Which of 10 films that contain carbon has a surface energy of 2.02 J/m², within 0.09 J/m²? The surface energy is calculated with PBEsol in CP2K, one candidate at a time. From earlier calculations, the candidates have the following values of mean nearest-neighbour distance:

```
candidate        crystal structure    film  mean nearest-neighbour distance (Å)
MoC(110)               zinc blende   4.9 Å                                1.963
SrC2(110)                   I4/mmm   8.7 Å                                1.761
Ta2NbC3(001)                  Immm  19.0 Å                                2.181
CsCSN(100)                    Pnma   8.2 Å                                1.804
TiNbC2(110)                 P4/mmm   4.4 Å                                2.120
Nb2CN(10-10)                 P-3m1  10.4 Å                                2.167
HfTi2CN2(010)                 Immm   8.8 Å                                2.102
NbVCO(11-20)                   R3m   7.6 Å                                1.995
Si2GeC(11-20)                  R3m   6.8 Å                                2.013
Si3Ge4Sn2C(010)               Imm2   6.0 Å                                2.373
```

Among films that contain carbon, a larger mean nearest-neighbour distance has mostly gone with a higher surface energy in earlier results, and the search uses this as a guide. First comes HfTi2CN2(010). Its surface energy is 1.60 J/m². Too low, so the search moves to a larger mean nearest-neighbour distance. The choice is Ta2NbC3(001), with 2.181 Å, which gives 3.83 J/m². A straight line through the last two results puts the target at a mean nearest-neighbour distance of about 2.117 Å. Of the crystals left, TiNbC2(110) comes nearest (2.120 Å) and gives 2.01 J/m². The result lies within the tolerance, so this crystal is the one sought. The search took three runs.